### Pressure and the volume per atom of GeSnO4 (P321)

This section determines the pressure at which the volume per atom of GeSnO4 (P321) reaches 20.04 Å³, within 0.05 Å³. The question is answered by calculations with PET-OMAD-S in UPET. Results can be obtained at 0, 0.5, 1 and 2 GPa, and at no other settings.

An initial calculation at 0 GPa yields 20.35 Å³.
It is known that pressure lowers the volume per atom. As the value at this stage is too high, the search proceeds to 1 GPa, which gives 19.77 Å³.
A straight line through the last two runs reaches the target at about 0.53 GPa. The nearest available setting is 0.5 GPa, which gives 20.05 Å³.
The value falls within the accepted tolerance, which brings the search to an end after three runs.